# Search for a prescribed volume per atom among crystals with the zinc-blende structure

RPBE+D3(BJ) calculations in VASP 6.6.1, one candidate at a time, are used to find which of 9 crystals with the zinc-blende structure reaches a volume per atom of 18.36 Å³ within 0.60 Å³.

Known values of mean atomic mass for all candidates are given below.

<table>
<tr><th>candidate</th><th>mean atomic mass (u)</th></tr>
<tr><td>GaAs</td><td>72.32</td></tr>
<tr><td>GaP</td><td>50.35</td></tr>
<tr><td>AuW</td><td>190.41</td></tr>
<tr><td>GaSb</td><td>95.74</td></tr>
<tr><td>InAs</td><td>94.87</td></tr>
<tr><td>ZnS</td><td>48.72</td></tr>
<tr><td>SiC</td><td>20.05</td></tr>
<tr><td>AlN</td><td>20.49</td></tr>
<tr><td>GaN</td><td>41.87</td></tr>
</table>

The choice is guided by earlier results for crystals with the zinc-blende structure: those with a higher mean atomic mass mostly have a larger volume per atom.

First, GaSb is calculated: 25.68 Å³.

Since the value lies above the target, we turn to GaN, whose mean atomic mass is lower at 41.87 u. It gives 10.82 Å³.

The linear estimate is a mean atomic mass of about 69.20 u. GaAs, whose mean atomic mass is 72.32 u, comes nearest and gives 20.79 Å³.

A linear estimate places the target near a mean atomic mass of 64.90 u. The closest remaining candidate, GaP at 50.35 u, yields 18.55 Å³.

This crystal meets the target of 18.36 Å³, ending the search after four runs.